The aim is to identify, among 12 crystals that contain copper, a crystal with a minimum direct gap of 3.7 eV within 0.1 eV, calculating the minimum direct gap of one candidate after another with HSE06 in VASP. Values of the mean nearest-neighbour distance from earlier calculations are available for all candidates and are shown below.

```
candidate	structure	mean nearest-neighbour distance (Å)
BaCu2O2	I4_1/amd	1.998
CdCuAgSiSe4	I-4	2.404
InCuSi2O6	R3	1.828
In2CuSbSe2	I-4m2	2.591
YCuS2	R-3m	2.289
Cu2HgSiSe4	I-42m	2.380
ZnCu2GeSe2S2	C2	2.310
InCuSe2	I-42d	2.492
ZnCu2GeSe4	I-4	2.410
ZnCuAgSiSe4	I-4	2.382
NbCu3S4	I-42m	2.304
CuCSN	R3m	1.478
```

Earlier results for crystals that contain copper show that those with a larger mean nearest-neighbour distance mostly have a smaller minimum direct gap, and this guides the choice of candidates.

1. The crystal ZnCu2GeSe4 comes first, and its minimum direct gap turns out to be 1.2 eV.
2. As the result is too low, the search moves to a smaller mean nearest-neighbour distance and takes InCuSi2O6 (1.828 Å), which comes out at 2.5 eV.
3. Since the result lies below the target, the next candidate should have a smaller mean nearest-neighbour distance. The crystal CuCSN, with 1.478 Å, gives 3.7 eV.

The result lies within the allowed deviation from the target, and this crystal ends the search.